A target lattice parameter a of 3.116 Å for HfTaNbN3 (Imm2), within 0.003 Å, is approached by varying the pressure, with each run computed using PET-OMat-S in UPET. The accessible settings were limited to 0, 4, 8 and 16 GPa, and no intermediate values were considered.

A value of 3.129 Å results from the initial calculation at 0 GPa. Because pressure usually shortens the lattice parameters and the current value was too high, 8 GPa was chosen for the next run, giving 3.103 Å.

A linear estimate from the last two runs places the target near 4.0 GPa, so the closest available setting, 4 GPa, is used next and yields 3.116 Å. With this value, the target of 3.116 Å is reached within the tolerance after three runs, and the search was stopped.

The calculations described above are collected below, ordered as they were performed.

| pressure (GPa) | a (Å) |
|---|---|
| 0 | 3.129 |
| 8 | 3.103 |
| 4 | 3.116 |